Target: a Fermi velocity of 3.184 ×10⁵ m/s for TaAl2Ni (I-4m2), within 0.007 ×10⁵ m/s. The setting varied is strain along [001] under uniaxial stress, and each run is carried out with PBE in SIESTA. Calculations can be carried out only at -4.5, -3, -1.5 and 0 %, so any answer is restricted to these settings.

A first calculation at 0 % returns 3.225 ×10⁵ m/s.

The first run used a setting at the end of the available range, and its result was too high. Only settings on one side therefore remain, and the next to try is -3 %, which gives 3.138 ×10⁵ m/s.

Drawing a straight line through the two most recent points suggests about -1.4 %. The closest setting that can be used is -1.5 %, yielding 3.180 ×10⁵ m/s.

The result is close enough to 3.184 ×10⁵ m/s, and the search stops here after three runs.